# Searching among films that contain tin for a chosen surface energy

The question here is which of 14 films that contain tin has a surface energy of 0.6 J/m², within 0.1 J/m². The surface energy is calculated with MACE-MPA-0 in MACE, one candidate at a time.

For each candidate the mean nearest-neighbour distance is already known from earlier calculations. These values are collected below.

```
candidate           crystal structure    film  mean nearest-neighbour distance (Å)
Cu2AgSn(001)                     Cmcm   4.4 Å                                2.671
GeSnO4(010)                      Cmmm   6.6 Å                                1.948
Ge3Sn2Te4Se(11-20)                R3m   6.4 Å                                2.738
VCo2Sn(110)                   Heusler   8.4 Å                                2.432
SnSe(110)                   rock salt   8.4 Å                                2.797
MnNi2Sn(110)                  Heusler   8.4 Å                                2.554
SnSb(100)                       I-4m2   8.9 Å                                3.002
MgSnO2(010)                    P2_1/m   7.1 Å                                2.036
Sr2HfSnO6(100)                   I4/m  11.5 Å                                2.138
CdSnSe2(110)                   P4/mmm   5.8 Å                                2.769
Cu2PdSn(010)                   P2_1/m   8.8 Å                                2.642
Cd2SnPb2S5(11-20)                 R3m   6.0 Å                                2.630
Ni3Sn(100)                       Pmmn   8.4 Å                                2.573
IrSnO4(110)                    I4_1md   6.9 Å                                1.986
```

In earlier results for films that contain tin, the mean nearest-neighbour distance and the surface energy mostly move in opposite directions, those with a larger mean nearest-neighbour distance having a lower surface energy. We follow this trend in choosing.

The first candidate is Ge3Sn2Te4Se(11-20), and its surface energy comes out as 0.3 J/m². This is too low, so we turn to a crystal with a smaller mean nearest-neighbour distance: MnNi2Sn(110), with 2.554 Å. It gives 1.3 J/m². From a linear estimate based on the last two candidates, a mean nearest-neighbour distance of about 2.683 Å should meet the target. The nearest remaining crystal is Cu2AgSn(001), with 2.671 Å, and its result is 0.7 J/m². This crystal is the one we were looking for, found after three runs.